Question: at what pressure is the shortest interatomic distance of CsCl (CsCl type) equal to 3.28 Å, within 0.02 Å? Method: r2SCAN calculations with the unnamed code. The choice is limited to -2, -1, 0, 0.3, 0.7, 1.5, 3, 5, 7.5 and 10 GPa, the only settings at which runs can be made.

At 3 GPa, the first result is 3.44 Å.

The current value is too high. Since pressure usually brings the atoms closer together, we choose 7.5 GPa, and the result is 3.32 Å.

Draw a straight line through the last two results: it hits the target near 9.00 GPa. The nearest setting we can use is 10 GPa, and it gives 3.27 Å.

That is close enough to 3.28 Å, so we stop.